**On the choice of pressure that gives La2MgBiO6 (R-3) a desired mean nearest-neighbour distance**

For La2MgBiO6 (R-3), the aim is to find the pressure at which the mean nearest-neighbour distance comes to 2.153 Å within 0.003 Å. Calculations with r2SCAN, carried out in VASP, settle the matter. The calculations, however, can be carried out only at the settings 0, 4, 8 and 12 GPa, and the answer must therefore be sought among these values.

The first run, at 8 GPa, gives 2.105 Å. It is known that pressure usually brings the atoms closer together. With the current value too low, this fixes the side on which the search must continue, and the run with 0 GPa returned 2.151 Å. This lies within the tolerance, and the search ends here.